Among 8 point defects in crystals that contain scandium, the one with a defect formation energy of 4.368 eV is to be found, to within 0.200 eV. The candidates are calculated one at a time in VASP with PBE. Before the search is started, the known values of outward shift of the neighbours for the candidates are listed, taken from earlier calculations.

\begin{tabular}{lrrr}
\hline
candidate & crystal structure & defect & mean outward shift of neighbours (Å) \\
\hline
Sc4AlIn2N7 & R3m & In-on-Sc antisite (site 2 of 4), cell of 42 atoms & 0.06 \\
YSc3In2N6 & Pmm2 & N vacancy (site 5 of 6), cell of 23 atoms & 0.01 \\
Sc3InN4 & Pmmm & N vacancy (site 3 of 3), cell of 31 atoms & 0.03 \\
ScAl2InN4 & P3m1 & Al vacancy (site 2 of 2), cell of 31 atoms & 0.34 \\
Sc2FeBiO6 & R3 & Bi-on-Sc antisite (site 1 of 2), cell of 40 atoms & 0.17 \\
ScCuTeO & Pmm2 & Cu-on-Sc antisite, cell of 32 atoms & -0.03 \\
ScInAu2O4 & P-3m1 & O vacancy (next to 1 Au and 3 Sc), cell of 31 atoms & -0.20 \\
YSc2InN4 & P4mm & In vacancy, cell of 31 atoms & 0.13 \\
\hline
\end{tabular}

Earlier results for point defects in crystals that contain scandium show that those with a larger outward shift of the neighbours mostly have a higher defect formation energy. This is used to guide the choice of the next candidate. The first candidate is the Bi-on-Sc antisite in Sc2FeBiO6, for which a defect formation energy of 6.529 eV is obtained. The value is too high. The next candidate is therefore the N vacancy in YSc3In2N6, whose outward shift of the neighbours of 0.01 Å is smaller, and 2.137 eV is found for it. If a straight line is drawn through the last two results, the target is expected at an outward shift of the neighbours of about 0.09 Å. The closest candidate left is the In-on-Sc antisite in Sc4AlIn2N7 (0.06 Å), for which 4.596 eV is obtained. The next candidate is chosen with a straight line through the last two results, which meets the target at an outward shift of the neighbours of about 0.06 Å. This is closest to the N vacancy in Sc3InN4 (0.03 Å), which gives 2.142 eV. The search ends without a match. From the results obtained so far and the rule used to guide the search, the wanted crystal is expected to have an outward shift of the neighbours between 0.03 Å and 0.06 Å, but none of the untried candidates falls in that range. The closest result, 4.596 eV, was obtained for the In-on-Sc antisite in Sc4AlIn2N7.